The task is to find the pressure at which the lattice parameter c of ZnHgSe2 (P3m1) reaches 26.9400 Å, within 0.0300 Å. Stillinger-Weber calculations in LAMMPS provide the answer. The available runs cover 0, 1.5, 3 and 4.5 GPa and no settings in between.

Starting at 0 GPa, the result is 27.1983 Å. The current result is too high, and pressure usually shortens the lattice parameters. The search therefore tries 1.5 GPa next and obtains 26.9199 Å. This lies within the tolerance around the target of 26.9400 Å, so the search stops after two runs. Interpolating between the runs, exactly 26.9400 Å would occur at about 1.39 GPa.